Searching among crystals that contain calcium for a wanted formation energy

Which of 11 crystals that contain calcium has a formation energy of −2.7274 eV/atom, within 0.0900 eV/atom? To find out, I calculated the formation energy for one candidate at a time. I used PBEsol in GPAW. We begin with known values. The following table gives the mean nearest-neighbour distance of each candidate from earlier calculations.

| candidate | mean nearest-neighbour distance (Å) |
|---|---|
| Ca2TiSnO6 (I4/m) | 2.0518 |
| Ca2HN (P-3m1) | 2.4494 |
| Sr4Ca4GeSn3 (Pm) | 3.2026 |
| Ca3SbP (Pmm2) | 2.9021 |
| CaAl2SnO6 (R32) | 1.9407 |
| CaMg2ZnCd2O6 (Cm) | 2.0245 |
| SrCaTiSnO6 (I-4) | 2.0733 |
| CaMn2Se3 (P-3m1) | 2.7175 |
| CaYAsS (P4/mmm) | 2.8480 |
| Ca4SiGe7 (R3m) | 2.6926 |
| CaLiPb2 (F-43m) | 3.2952 |

The choice of candidate follows earlier results. For crystals that contain calcium, the mean nearest-neighbour distance and the formation energy mostly rise together. The search begins with CaLiPb2. Its formation energy is −0.2879 eV/atom. This result is too high. So the next candidate should have a smaller mean nearest-neighbour distance. I chose Ca2TiSnO6, with a mean nearest-neighbour distance of 2.0518 Å. It gives −2.7439 eV/atom. Ca2TiSnO6 gives −2.7439 eV/atom, which is close enough to −2.7274 eV/atom. The whole search used two runs.